**Finding the pressure that gives TiTaNbN3 (P3m1) a set volume per atom**

At which pressure does the volume per atom of TiTaNbN3 (P3m1) come to 10.29 Å³, within 0.02 Å³? We find out with PET-OMat-S in UPET. Our data set gives results at 0, 3, 6 and 9 GPa only.

At 0 GPa the calculation gives 10.50 Å³. Our current result is too high. Because pressure lowers the volume per atom, we choose 3 GPa next. That run gives 10.39 Å³.

Fit a straight line to the last two points. It predicts the target at about 5.7 GPa. At 6 GPa, the nearest setting, we obtain 10.29 Å³. We are within the tolerance now, and the search stops after three runs.